Target: a formation energy of -3.33 eV/atom, within 0.10 eV/atom, among 10 crystals that contain aluminium. Method: SevenNet-0 in SevenNet 0.13.0, one candidate per run. The volume per atom of each candidate is known from earlier calculations and is listed in the table below.

```
candidate          volume per atom (Å³)
Al2WMo3 (P2/m)                    15.76
AlGaAg2O4 (Pc)                    13.68
AlIn3O6 (Cm)                      12.93
ZnAl3FeNi3 (P4mm)                 11.96
LuAlO3 (Imma)                     10.12
AlGaCu2O4 (Imm2)                  10.80
ScAl2InO6 (P-3m1)                 10.94
Al4NiAg3 (R-3m)                   15.79
Ti3AlRu8 (R3m)                    15.35
Al2FeCo (Pmc2_1)                  12.07
```

Among crystals that contain aluminium, a larger volume per atom has mostly gone together with a higher formation energy in earlier results. The search uses this as a guide.

Starting with Al4NiAg3, the calculated formation energy is -0.12 eV/atom. The value is too high, so the search turns to a smaller volume per atom: LuAlO3, at 10.12 Å³, gives -3.35 eV/atom. That is within the tolerance, so this is the crystal the search was meant to find.